For MnAlGe (P4/nmm), the mean nearest-neighbour distance depends on thickness of a film with (100) faces. The aim is a value of 2.472 Å, within 0.001 Å. The calculations are done with PBEsol in Quantum ESPRESSO. The settings at which a calculation may be performed are restricted to 3.9, 5.8, 7.7 and 9.6 Å.

The search begins at 5.8 Å. There the value is 2.483 Å.

This is too high. One run does not show which way to go. So the second run is at 9.6 Å. It gives 2.472 Å.

The value is close enough to the target. No further runs are needed.